Using PBE+D3(BJ) in VASP 6.6.1, we go through 10 crystals that contain nitrogen one at a time, looking for a density of 9.38 g/cm³ within 0.50 g/cm³.

The table below gives the mean atomic mass of each candidate, which is known beforehand.

| candidate | structure | mean atomic mass (u) |
|---|---|---|
| GaN | wurtzite | 41.9 |
| Ge3N4 | P6_3/m | 39.1 |
| TaN | wurtzite | 97.5 |
| TaN | NiAs type | 97.5 |
| LaTaNO2 | Imma | 73.2 |
| TaN | P6/mmm | 97.5 |
| Ta2N | CdI2 type | 125.3 |
| BN | Cm | 12.4 |
| HgH4C4N2Cl2 | P-1 | 27.0 |
| GaN | rock salt | 41.9 |

Earlier results give a guide for crystals that contain nitrogen: when the mean atomic mass is higher, the density is mostly higher as well.

We begin with HgH4C4N2Cl2, which gives 3.37 g/cm³.

Too low, so we move to a higher mean atomic mass and try LaTaNO2 (73.2 u), which gives 9.25 g/cm³.

At 9.25 g/cm³, LaTaNO2 reaches the target. The search needed two runs.